Calculations with PBE in VASP are used to search 8 crystals of three elements. The target is a density of 5.39 g/cm³, with a tolerance of 0.20 g/cm³. One candidate is calculated at a time. Below, the candidates appear with their known mean atomic mass.

```
candidate          mean atomic mass (u)
Mg14AlSb (P-6m2)                   30.6
In3Au8Bi (P-6m2)                  177.4
AlMoN2 (P6_3/mmc)                  37.7
GaBAs2 (P3m1)                      57.6
CaLi10Cd (P6/mmm)                  18.5
Mn2TeS (P-6m2)                     67.4
HfSnS4 (P-4m2)                     70.9
Al2SiO5 (C2/c)                     20.3
```

We draw on earlier results for crystals of three elements. In these, a higher mean atomic mass usually comes with a higher density. The search is guided accordingly. The search starts with CaLi10Cd, which gives 1.38 g/cm³. The value is too low. A higher mean atomic mass is called for, so HfSnS4 comes next (70.9 u). The result is 5.38 g/cm³. This crystal meets the requirement, and the search ends.